My aim was a crystal with a density of states near the Fermi level of 0.71 states/eV per atom, within 0.02 states/eV per atom, chosen from 10 crystals of space group Imm2 that contain nitrogen. I calculated each candidate's density of states near the Fermi level in turn with PBE in CP2K 2026.2.

Before choosing, it helps to look at the mean nearest-neighbour distance of the candidates, which earlier calculations have already supplied. The table below gathers them.

| candidate | mean nearest-neighbour distance (Å) |
|---|---|
| Hf3MoN2 | 2.1412 |
| HfTi2CN2 | 2.1528 |
| Al2Ga3Sb4N | 2.5030 |
| TaWN2 | 2.1960 |
| HfNbWN3 | 2.1689 |
| Zr3MoN2 | 2.1611 |
| ZrHfTaNb2N5 | 2.2039 |
| Ga2In3As2N3 | 2.2518 |
| ZrTiNbN3 | 2.1837 |
| Ti3MoN2 | 2.0282 |

Earlier results for crystals of space group Imm2 that contain nitrogen show that those with a larger mean nearest-neighbour distance mostly have a lower density of states near the Fermi level, and I used this to guide my choice.

First up is Zr3MoN2, with a density of states near the Fermi level of 0.56 states/eV per atom.

Since the value is too low, I chose Ti3MoN2, with a mean nearest-neighbour distance of 2.0282 Å, which is smaller. The result is 0.70 states/eV per atom.

The result for Ti3MoN2 is 0.70 states/eV per atom, close enough to 0.71 states/eV per atom, after two runs in total.